At what shear strain between [1-100] and [11-20] is the Fermi velocity of PtSe2 (CdI2 type) 4.265 ×10⁵ m/s, to within 0.008 ×10⁵ m/s? We find out with rev-vdW-DF2 calculations in VASP. Runs are possible only at 0, +1.8, +3.6 and +5.4 %.

Starting at 0 %, the calculation returns 4.246 ×10⁵ m/s. The opening run takes an extreme setting. Its value comes out too low, so only the settings on one side stay in play. Next is +3.6 %, which gives 4.319 ×10⁵ m/s.

The runs at 0 % and +3.6 % enclose the target. Between them lies +1.8 %, which gives 4.265 ×10⁵ m/s. The value falls within the tolerance. No further run is needed.